**Finding the biaxial strain in the (001) plane that gives W (bcc) the wanted product of resistivity and mean free path**

Using the unnamed code with r2SCAN, I looked for the biaxial strain in the (001) plane at which the product of resistivity and mean free path of W (bcc) came to 8.227 ×10⁻¹⁶ Ω m², allowing a deviation of 0.100 ×10⁻¹⁶ Ω m². Runs were possible at -3, -1.5, 0, +1.5 and +3 % and at no other settings.

At -1.5 %, the first result was 8.533 ×10⁻¹⁶ Ω m². The value was above the target, but a single run gave no direction, so I tried +1.5 % as well. That gave 9.105 ×10⁻¹⁶ Ω m². A linear estimate from the previous two points gave about -3.1 %. I ran the nearest available setting, -3 %, which gave 7.838 ×10⁻¹⁶ Ω m². In the end there was no suitable setting. The target of 8.227 ×10⁻¹⁶ Ω m² fell between the results of -3 % and -1.5 %, adjacent settings whose values both lay outside the tolerance. The nearer one was -1.5 %, with 8.533 ×10⁻¹⁶ Ω m², and a linear estimate placed the target near -2.2 %.

For reference, these were all the runs, in the order they were done:

\begin{tabular}{lr}
\hline
strain (\%) & resistivity × mean free path (×10⁻¹⁶ Ω m²) \\
\hline
-1.5 & 8.533 \\
1.5 & 9.105 \\
-3 & 7.838 \\
\hline
\end{tabular}